## Looking for a crystal with a chosen maximum zone-centre phonon frequency without LO shift among crystals that contain silver

My aim was to find a crystal among 13 crystals that contain silver with a maximum zone-centre phonon frequency without LO shift of 232 cm⁻¹, allowing a deviation of 20 cm⁻¹. Each candidate was calculated separately with PBE in SIESTA.

The candidates and their known mean atomic mass are given in the following table.

| candidate | structure | mean atomic mass (u) |
|---|---|---|
| FeAgAs | P4/nmm | 80 |
| VAg3 | Cu3Au type | 94 |
| InAgO2 | R-3m | 64 |
| RhAgO2 | R-3m | 61 |
| In4Ag | Ccce | 113 |
| LaAl3Ag2 | P6/mmm | 73 |
| AgS3N | R3c | 44 |
| InAg6Sn | P4/mmm | 110 |
| AgRu3 | Cmmm | 103 |
| NbAg3S4 | P-43m | 68 |
| Ag3Pt | Cu3Au type | 130 |
| LiAg3Cl4 | C2/m | 59 |
| LiScAg2Cl6 | Fm-3m | 48 |

My choice was guided by a trend in earlier results for crystals that contain silver: those with a higher mean atomic mass mostly have a lower maximum zone-centre phonon frequency without LO shift. I began the search with RhAgO2 and obtained 580 cm⁻¹. Since the result was above the target, I moved to a higher mean atomic mass and tried InAg6Sn (110 u), which gave 148 cm⁻¹. A straight line through the last two results puts the target at a mean atomic mass of about 100 u. Of the candidates left, AgRu3 (103 u) comes nearest, and it gave 243 cm⁻¹. This crystal is the one I was looking for, so the search ended there.